At which biaxial strain in the (0001) plane does the minimum direct gap of Ga4Se3S (P3m1) reach 0.68 eV, within 0.04 eV? We answer this with PBE+D3(BJ) calculations in VASP 6.6.1. We can only run the calculation at -2, -1, 0, +1 and +2 %. No other settings are available.

At 0 %, the first run gives 0.89 eV.

Too high. With only one point, the direction is unclear. A run at +2 % gives 0.48 eV.

Fit a straight line to the last two points. It predicts the target at about +1.0 %. So we try +1 %, which gives 0.68 eV.

This is close enough to 0.68 eV. The search ends after three runs.

The following table collects the runs described above. The first run made is at the top.

```
strain (%),minimum direct gap (eV)
0,0.89
2,0.48
1,0.68
```